Finding the pressure that gives H4SeC7 (Pbca) a specified volume per atom

This problem asks for the pressure that brings the volume per atom of H4SeC7 (Pbca) to 10.30 Å³, within 0.10 Å³. Each run is an HSE06+D3 calculation in VASP 6.6.1. Calculations can be carried out only at the following settings: 0, 1, 2 and 4 GPa.

A first run is made at 0 GPa. It gives 11.88 Å³. The result so far is too high, and since pressure lowers the volume per atom, the setting 2 GPa is the appropriate next step. It gives 10.31 Å³. This lies within the tolerance of the target value, and no further runs are needed.